NiPd2IrGe2 (P-4m2): strain along [100] under uniaxial stress required for a target density

We seek the strain along [100] under uniaxial stress at which the density of NiPd2IrGe2 (P-4m2) reaches 11.242 g/cm³ within 0.006 g/cm³, using calculations with PBE in SIESTA. Calculations are available only at -2.4, -1.2, 0, +1.2 and +2.4 %.

A first run at 0 % gives 11.214 g/cm³. The current value is too low, and stretching a crystal usually lowers its density. Accordingly, -2.4 % is tried next and yields 11.264 g/cm³.

From a straight line through the last two results, the target lies at about -1.3 %. We run at -1.2 %, the nearest setting available, and obtain 11.243 g/cm³. The target of 11.242 g/cm³ is thus met within tolerance, after three runs.